### Log: uniaxial stress of Mn2AlCo (F-43m) as a function of strain along [001] under uniaxial stress

Goal: a uniaxial stress of −1.251 GPa for Mn2AlCo (F-43m), within 0.100 GPa, by tuning the strain along [001] under uniaxial stress. Calculations: HSE06 in VASP. For this, I am restricted to runs at -1, -0.5, +0.5 and +1 %.

I started at +1 % and got 1.071 GPa.

The current value is too high, and more stretching needs more tensile stress. That points me to −0.5 %, which came out at −0.570 GPa.

The last two runs, joined by a straight line, point to about −1.12 %. The closest I can take is −1 %, which gives −1.250 GPa.

Good enough: the result is within tolerance, and I made three runs in total.